Target: a volume per atom of 25.69 Å³ for InP (zinc blende), within 0.05 Å³. To get there, the biaxial strain in the (001) plane is changed and each run is calculated in VASP with rev-vdW-DF2. We can set up runs at -2, -1, 0, +1 and +2 % and at no other setting.

The first setting tried is 0 %, which gives 26.04 Å³. So far the value is too high. Known from physics: stretching a crystal usually gives it more volume. Next run uses −1 % and gives 25.80 Å³. The step helped but fell short. Next is −2 %, with 25.55 Å³. Neither −2 % nor −1 % comes within the tolerance, though 25.69 Å³ lies between their results and no setting lies between them. Nearest: −1 %, with 25.80 Å³. Drawing a straight line between the results gives about −1.4 %.